Adjustment of the mean nearest-neighbour distance of Ba2NbBiO6 (P4/mmm) by variation of the pressure

The mean nearest-neighbour distance of Ba2NbBiO6 (P4/mmm) is to be brought to 2.2140 Å, within 0.0030 Å, by choice of the pressure. Runs at several settings are calculated with PBE in GPAW. Only the settings 0, 4, 8, 12 and 16 GPa can be used for the runs.

First, 0 GPa is tried. This gives 2.2653 Å. Because pressure usually brings the atoms closer together, a value that is too high indicates on which side the next setting should lie. The setting 8 GPa was taken and yielded 2.2294 Å. A straight line through the last two runs reaches the target at about 11.4 GPa. The nearest available setting, 12 GPa, gives 2.2131 Å. The result lies close enough to the target, and no further runs are needed. In total, three runs were made.